The mean nearest-neighbour distance of Se (P3_221) was calculated with CP2K at the PBE+D3 level for several values of the biaxial strain in the (10-10) plane, until a value of 2.441 Å was reached within 0.001 Å. Runs can be performed only at the settings -3.6, -2.4, -1.2 and 0 %, and no intermediate values are accessible.

A value of 2.450 Å resulted from the initial run at 0 %.

The value obtained so far was too high. Since stretching a crystal usually moves its atoms apart, the search moved to −2.4 %, which gave 2.441 Å. This meets the target: at −2.4 %, a value of 2.441 Å is obtained, close to 2.441 Å, after two runs.